Calculations with PBEsol in the unnamed plane-wave code are used to determine the share of Ge replaced by Si at which Ba2MgInGe2 (Pmm2) attains a lattice parameter b of 4.9456 Å, to within 0.0006 Å. Only the settings 0, 25, 50, 75 and 100 % are open to calculation, which means that the value in question has to be located within this fixed set.

A first calculation at 100 % yields 4.9365 Å.

The search began at an end of the available settings, where the result proved too low. With every remaining option on the opposite side, the natural next step was 75 %, and it produced 4.9390 Å.

The last two runs, joined by a straight line, suggest that the target is reached at about 9 %. We therefore take 0 %, the nearest setting, and obtain 4.9488 Å.

Drawing a straight line through the last two points, one expects the target near 24 %. The run at 25 %, the nearest setting to this, yields 4.9453 Å.

This lies within the tolerance, and the search ends here.